At what thickness of a film with (010) faces does the mean nearest-neighbour distance of Ni2Pd4Si3 (Amm2) reach 2.3482 Å, within 0.0020 Å? Calculations with r2SCAN in the unnamed plane-wave code answer the question. Runs were possible at a fixed set of values, namely 5.3, 10.6, 15.9 and 21.2 Å.

A first run at 21.2 Å returns 2.3529 Å.

The first result, from an end of the range, was too high. All remaining settings lie on one side of it. The next choice is 10.6 Å. That run returns 2.3405 Å.

The target is caught between 10.6 Å and 21.2 Å. So we run at 15.9 Å, inside that range. It yields 2.3488 Å.

It lies within the tolerance of the target. No further run is needed.